It is to be determined at which pressure the volume per atom of Au4SnSb (R3) reaches 20.04 Å³, within 0.07 Å³. This is answered by calculations with r2SCAN in VASP 6.6.1. Only the settings 0, 2, 4, 6 and 8 GPa are available for runs.

At 8 GPa, a value of 19.41 Å³ is obtained in the first run. Because pressure lowers the volume per atom and the current value is too low, 6 GPa is chosen for the next run. It yields 19.71 Å³. A linear estimate places the target at about 3.8 GPa. Since 4 GPa is the nearest setting available, the next run is made there, with a result of 20.04 Å³. The target is thereby met within the tolerance, so no further runs are made.